A search over the biaxial strain in its plane for a wanted minimum direct gap of GaInSeS (single layer)

The aim of this experiment is to find the biaxial strain in its plane at which GaInSeS (single layer) has a minimum direct gap of 3.223 eV, with a tolerance of 0.020 eV. The runs use GLLB-SC in GPAW. The geometries come from a prior relaxation with r2SCAN, a method other than the one used for the properties. Within this protocol, a run can be made at each of -1, -0.5, 0, +0.5 and +1 %, and at no setting outside this list.

Run 1 is made at 0 %. It gives 3.026 eV. The value lies below the target, and a single point does not tell the direction, so we try +0.5 % next and obtain 2.915 eV.

Assuming a straight-line dependence through the last two runs, the target would be met at about −0.89 %. At −1 %, the nearest available setting, the result is 3.231 eV. This value satisfies the tolerance, so the protocol stops at this point.